### Tuning the density of HfTeSe (P-6m2) by biaxial strain in the (0001) plane

The question is at which biaxial strain in the (0001) plane the density of HfTeSe (P-6m2) comes to 7.91 g/cm³ to within 0.01 g/cm³. It is answered by calculations with rev-vdW-DF2 in VASP. Calculations can be carried out at the following settings only: -1.5, -1, -0.5 and 0 %.

Run 1, at 0 %, gives 7.81 g/cm³. The current result is too low. It is known that stretching a crystal usually lowers its density, so the search moves to -1 %, where the value is 7.91 g/cm³. This meets the target of 7.91 g/cm³ within the tolerance, and the search stops here.